Finding the right biaxial strain in the (0001) plane for a target strain normal to the plane of Mg (hcp)

Using PBE in SIESTA, we search for the biaxial strain in the (0001) plane that gives Mg (hcp) a strain normal to the plane of -0.805 %, within a tolerance of 0.100 %. Keep in mind that the runs are limited to -2, -1, +1 and +2 %.

We start at -1 % and get 0.570 %.

The current value is too high. From physics, a crystal that is stretched in a plane usually gets thinner across it, so the search moves on to +1 %. The result is -0.508 %.

A straight line through the last two runs reaches the target at about +1.6 %. The nearest available setting is +2 %, and it gives -0.854 %.

This is within the tolerance, and no further runs are needed.